We search 14 crystals that contain antimony for one with an effective electron mass of 0.364 mₑ to within 0.010 mₑ. Candidates are calculated one after another using GLLB-SC in GPAW 26.7.0. The crystal structures had been relaxed with PBE+D3(BJ) before these calculations.

The band gap of each candidate is known from earlier calculations and is listed in the following table.

| candidate | structure | band gap (eV) |
|---|---|---|
| Sb4Te4SeS | Cm | 0.483 |
| Bi4Sb4Te3Se3S6 | Pm | 0.603 |
| Bi3SbTe3S3 | Pm | 0.632 |
| Sb2SeSI2 | Pmc2_1 | 2.329 |
| SbAs7S12 | Pm | 1.594 |
| SbI3 | R-3 | 3.123 |
| CuSbP2Se6 | P-31c | 1.502 |
| Sb2S3 | Pnma | 2.045 |
| Sb7AsS12 | Pm | 1.901 |
| Bi3SbTe4Se2 | Cm | 0.668 |
| BiSbI6 | P312 | 2.949 |
| Bi2SbAsS4I4 | Pm | 2.272 |
| Bi2Sb2Te4SeS | Cm | 0.690 |
| Sb2TeSeS | R3m | 0.868 |

Earlier results for crystals that contain antimony show a tendency for the effective electron mass to be larger when the band gap is larger. This is used to guide the selection.

1. Starting with Sb4Te4SeS, we obtain an effective electron mass of 0.311 mₑ.
2. The result lies below the target. Moving to a larger band gap, we calculate Sb2TeSeS (band gap 0.868 eV) and find 0.322 mₑ.
3. A linear estimate from the last two results places the target near a band gap of 2.338 eV. The closest remaining candidate is Sb2SeSI2 (2.329 eV), which yields 0.365 mₑ.

The search thus ends with this crystal, which meets the target within the tolerance.